Which of 12 crystals of space group Imm2 has a formation energy of -1.02 eV/atom, within 0.06 eV/atom? This is answered by calculating the formation energy of one candidate at a time, with r2SCAN in VASP.

The following table collects the mean nearest-neighbour distance of the candidates, as found in earlier calculations.

| candidate | mean nearest-neighbour distance (Å) |
|---|---|
| Zr8TeSe3N8 | 2.3147 |
| AlIn2SbAs2 | 2.6060 |
| W2SiGeO8 | 1.8377 |
| BaSrRu2O6 | 2.1177 |
| Hf2Ti2NbC4N | 2.2013 |
| Zr2SiGeO8 | 1.8563 |
| Cd2SiH2O5 | 1.5041 |
| Zn5Te4Se | 2.5731 |
| SrCaSn2Se6 | 2.7699 |
| SiGe2SnO8 | 1.8442 |
| Ba3SrS6 | 2.6756 |
| In4Cu4SeS7 | 2.3607 |

Among crystals of space group Imm2, earlier results suggest that a larger mean nearest-neighbour distance mostly goes with a higher formation energy. The search uses this to choose the next candidate.

For the first candidate, Ba3SrS6, the calculation gives -1.92 eV/atom.

Too low, so the next choice is SrCaSn2Se6, whose mean nearest-neighbour distance is larger (2.7699 Å). The result is -1.00 eV/atom.

It matches the target of -1.02 eV/atom, so the search ends here.